### Selection by volume per atom from crystals of space group I-4m2

Which of 8 crystals of space group I-4m2 has a volume per atom of 16.29 Å³, within 0.50 Å³? Volume per atom is calculated for one candidate at a time with PET-OMAD-S in UPET 0.3.1. Each candidate is listed with its known mean atomic mass.

```
candidate     mean atomic mass (u)
AlIn2AsN2                    59.93
In5AsP2N2                    73.90
AlB2As3                      45.56
In7SbAs6                     98.22
Au4NCl                      139.56
ScAl2Ga4InN8                 37.79
TiSi                         37.98
In3SbP2                      88.03
```

Earlier results for crystals of space group I-4m2 show that those with a higher mean atomic mass mostly have a larger volume per atom. This guides the choice of candidates.

The search starts with In7SbAs6, which gives 29.12 Å³. The result exceeds the target. The next choice, ScAl2Ga4InN8, has a lower mean atomic mass of 37.79 u and gives 11.97 Å³. Fitting a straight line to the last two points gives a mean atomic mass of about 53.01 u. AlIn2AsN2, at 59.93 u, is the nearest match left. It yields 16.83 Å³. A straight line through the last two results puts the target at a mean atomic mass of about 57.47 u. Of the candidates left, AlB2As3 comes nearest, at 45.56 u, and it gives 16.41 Å³. This crystal is the one that was looked for.